**Adjusting pressure to reach a set lattice parameter c for Si5SnC6 (P3m1)**

At which pressure does the lattice parameter c of Si5SnC6 (P3m1) reach 15.7013 Å, within 0.0080 Å? This is answered with GFN1-xTB calculations in tblite 0.8.0. The accessible settings are limited to 0, 1.5, 3, 4.5 and 6 GPa, and no intermediate values can be run.

A first run at 1.5 GPa yields 15.8147 Å. Because pressure usually shortens the lattice parameters, a value that is too high indicates which side to search next. The choice is 3 GPa, giving 15.7759 Å.

Next, a linear estimate through the last two runs gives about 5.9 GPa, so the run is made at 6 GPa, the nearest available. It gives 15.7020 Å. That result lies within the tolerance, so the search stops here after three runs.